The task is to find which of 8 crystals of space group P-6m2 that contain antimony reaches a Young's modulus of 68 GPa ±1 GPa. Candidates are run one by one with PET-MAD-S 1.6 in UPET. Previous calculations provide the volume per atom for each candidate, listed below.

```
candidate,volume per atom (Å³)
Na2Be2SbAs,20.9
InCu2Sb,18.7
InAu2Sb,22.6
K2ZnCdSb2,32.8
Ti4InSbC2,15.0
MgZnGeSb2,26.5
Li2Be2SbAs,17.7
La2Be3Sb4,29.7
```

For crystals of space group P-6m2 that contain antimony, previous calculations show volume per atom and Young's modulus mostly moving in opposite directions: a larger volume per atom, a lower Young's modulus. The choice follows from that.

First candidate Na2Be2SbAs, result 70 GPa. Since the value is too high, the next candidate is MgZnGeSb2, whose volume per atom is larger (26.5 Å³). Result: 24 GPa. By a linear estimate the target needs a volume per atom of about 21.1 Å³. I ran InAu2Sb (22.6 Å³), the nearest remaining, and got 68 GPa. It matches 68 GPa, which ends the search after three runs.